**Searching crystals that contain tin for a wanted maximum atomic spin moment**

Here the candidates are 13 crystals that contain tin, and the target is a maximum atomic spin moment of 1.14 μB within 0.10 μB. We compute it with PBEsol in FLEUR MaX-R8.1 for one crystal at a time. Each crystal structure was first relaxed with r2SCAN, and the calculations started from these geometries.

From earlier calculations we have the following values of density of states near the Fermi level for the candidates.

| candidate | DOS within 0.2 eV of the Fermi level (states/eV per atom) |
|---|---|
| MnPd2Sn (Heusler) | 0.464 |
| MnAg2Sn (Heusler) | 0.336 |
| Fe2PtSn (F-43m) | 0.575 |
| MnPt2Sn (Heusler) | 0.512 |
| CoCu2Sn (Heusler) | 0.829 |
| CoAu2Sn (Heusler) | 1.296 |
| MnPtSn (P4_2/mmc) | 0.496 |
| VRh2Sn (I4/mmm) | 0.908 |
| Mn3Sn (Cu3Au type) | 0.959 |
| TiSnH6 (Fm-3m) | 0.817 |
| Fe2NiSn (F-43m) | 0.774 |
| Fe2IrSn (F-43m) | 0.606 |
| Sr2FeSnO6 (Fm-3m) | 0.385 |

Earlier results for crystals that contain tin show that those with a higher density of states near the Fermi level mostly have a smaller maximum atomic spin moment. We use this to decide which candidate to try next.

We start with Sr2FeSnO6 and obtain 2.99 μB. The value exceeds the target. Next is CoCu2Sn, with a higher density of states near the Fermi level, namely 0.829 states/eV per atom. The calculation gives 0.92 μB. Drawing a straight line through the last two results, we expect the target at a density of states near the Fermi level of roughly 0.782 states/eV per atom. We take Fe2NiSn (0.774 states/eV per atom) and obtain 2.76 μB. That is too high, so the next candidate has a higher density of states near the Fermi level: TiSnH6, with 0.817 states/eV per atom. It gives 1.09 μB. The search ends here, since this is the crystal we wanted.